Problem: from 9 crystals that contain sulfur, find a crystal with an effective hole mass of 0.60 mₑ (tolerance 0.02 mₑ). The effective hole mass is computed with GLLB-SC in GPAW for one candidate at a time. All calculations used structures previously relaxed with r2SCAN. Earlier calculations have already determined the minimum direct gap of each candidate. These values are listed here.

| candidate | structure | minimum direct gap (eV) |
|---|---|---|
| MgZnCd4S6 | P3m1 | 2.7 |
| Mg3Zn3TeS5 | P3m1 | 1.2 |
| Cd4TeSe2S | P3m1 | 0.6 |
| TiPbSO2 | P4/mmm | 0.7 |
| MgCd5S6 | P31m | 2.9 |
| MgIn4HgS8 | F-43m | 2.2 |
| NbCu3Se2S2 | Cmm2 | 2.9 |
| Ca2ZrSnS6 | P2_1/c | 1.7 |
| Mg3Zn2Cd3S8 | C2/m | 2.0 |

For crystals that contain sulfur, earlier results indicate that a larger minimum direct gap mostly goes with a larger effective hole mass. The search uses this relation.

1. The first candidate is Mg3Zn3TeS5. Its effective hole mass comes out as 0.33 mₑ.
2. The value is too low. Moving to a larger minimum direct gap, we calculate Mg3Zn2Cd3S8, whose minimum direct gap is 2.0 eV, and obtain 0.59 mₑ.

This matches the target of 0.60 mₑ within the tolerance. The crystal sought has been found.